To find a linear thermal expansion coefficient at 300 K of 5.06 ×10⁻⁶/K within 0.90 ×10⁻⁶/K among 14 crystals that contain lead, candidates are calculated one at a time with PET-OMAD-S in UPET.

The Debye temperature of each candidate, known from earlier calculations, is listed below.

```
candidate	structure	elastic Debye temperature (K)
PbF2	fluorite	202
GePbTeSe	R3m	193
MoPbO4	I4_1/a	259
Pd3Pb	Cu3Au type	257
CaPbS2	P4/mmm	277
Lu3PbC	Pm-3m	270
Si2SnPbO8	Cmmm	599
SnPb	P4/mmm	109
YAuPb	half-Heusler	200
CdPb2SeS2	P-3m1	200
SrPb3Se4	Pm-3m	191
YPb3S4	Pm-3m	197
Si3Pb	Fmm2	261
Sc3PbB	Pm-3m	411
```

Previous results for crystals that contain lead link a higher Debye temperature mostly to a smaller linear thermal expansion coefficient at 300 K, and the choice is based on this.

1. YAuPb comes first and gives 13.54 ×10⁻⁶/K.
2. This is too high, so a crystal with a higher Debye temperature follows: CaPbS2 (277 K), which gives 16.73 ×10⁻⁶/K.
3. The result for CaPbS2 moved away from the target, against the rule of thumb, so the Debye temperature is not all that counts. The search continues. A higher Debye temperature should lower the result, so Sc3PbB (411 K) is calculated next, giving 10.17 ×10⁻⁶/K.
4. Being too high, the result calls for a higher Debye temperature. Si2SnPbO8, with 599 K, gives 5.01 ×10⁻⁶/K.

This result is within tolerance of the target, so this is the crystal sought.